### Dependence of the energy above the undeformed crystal of BaTiO3 (cubic perovskite) on shear strain ε_xy

Calculations with PBE in the unnamed code are used to find the shear strain ε_xy at which the energy above the undeformed crystal of BaTiO3 (cubic perovskite) is 3.2 meV/atom, within 0.4 meV/atom. Runs can be performed at +0.33, +0.67, +1, +1.33, +1.67 and +2 % and at no other settings.

A first calculation at +1 % gives 1.9 meV/atom.

The current value is too low. It is known that the energy rises as the crystal is deformed further. The search therefore moves to +1.67 %, which yields 5.4 meV/atom.

The target lies between the results at +1 % and +1.67 %, so the next run is at +1.33 %, between the two. It gives 3.4 meV/atom.

Since this is within the tolerance, the search terminates here, having required three runs.

The runs described above are listed below in the order in which they were performed.

```
strain (%)  energy above the undeformed crystal (meV/atom)
1                                                      1.9
1.67                                                   5.4
1.33                                                   3.4
```